For BiSbSe3 (single layer), the biaxial strain in its plane giving an electron affinity of 5.0 eV within 0.1 eV is located with PBEsol calculations in GPAW with local orbitals. Runs are restricted to 0, +1.2, +2.4 and +4.8 %, and no other settings can be used.

At 0 %, a value of 4.8 eV is obtained.

With the end of the range already tried and found too low, the remaining settings all lay on one side. Of these, +1.2 % was chosen next. It gave 5.0 eV. The target of 5.0 eV is thus met within the tolerance, and the search is concluded after two runs.